This search uses PBEsol in Quantum ESPRESSO to find out at which biaxial strain in the (001) plane the density of MoSiGe (I4mm) comes to 7.47 g/cm³, within 0.01 g/cm³. Runs can be done only at 0, +0.8, +1.6 and +2.4 %, and at no other settings.

At 0 %, the first result is 7.77 g/cm³. So far the result is too high, and stretching a crystal usually lowers its density. That points to +0.8 %, and the run there gives 7.67 g/cm³. By a linear estimate from the last two points, the target sits at about +2.40 %. The run at +2.4 %, the closest available, gives 7.47 g/cm³. That is within tolerance of the target, so the search stops here after three runs.